Which number of layers brings In2SeS (R3m) to the set minimum direct gap

Target: a minimum direct gap of 0.79 eV for In2SeS (R3m), within 0.05 eV, to be reached by adjusting the number of layers. Runs use rev-vdW-DF2 in VASP. These calculations use structures previously relaxed with r2SCAN+D3(BJ). Runs are possible only at 1, 2, 3 and 4 layers.

Run one is at 2 layers and gives 1.18 eV. Too high, with no direction known from one run. Second run at 3 layers: 0.95 eV.

Moving further in the same direction, to 4 layers, gives 0.82 eV. The search ends with this run, as the result lies within the tolerance.